### Finding the biaxial strain in the (001) plane at which W3MoO12 (P4mm) reaches a target mean nearest-neighbour distance

This section seeks the biaxial strain in the (001) plane that brings the mean nearest-neighbour distance of W3MoO12 (P4mm) to 1.8137 Å, within 0.0010 Å. The calculations are done with PET-MAD-S 1.6 in UPET. Within this work, runs are possible at -1.5, -0.75, 0, +0.75 and +1.5 % and at no other settings.

At 0 %, the first run yields 1.8074 Å. It is known that stretching a crystal usually moves its atoms apart. With the present value too low, the next run therefore uses +0.75 %, which yields 1.8142 Å. With this value inside the tolerance, the search is complete after two runs.